Using PET-OMat-S in UPET 0.3.1, we look for the share of W replaced by Mo that brings the volume per atom of WO3 (P6/mmm) to 15.490 Å³, within 0.020 Å³. We restrict the search to 0, 33.3, 66.7 and 100 %, since these are the only settings at which a run is possible.

The first run, at 100 %, gives 15.161 Å³.

Our first choice is the setting at one end of the range, and the result is too low. Only one side is left to search. We continue with 33.3 %, which gives 15.498 Å³.

This is within the tolerance, so the search stops here.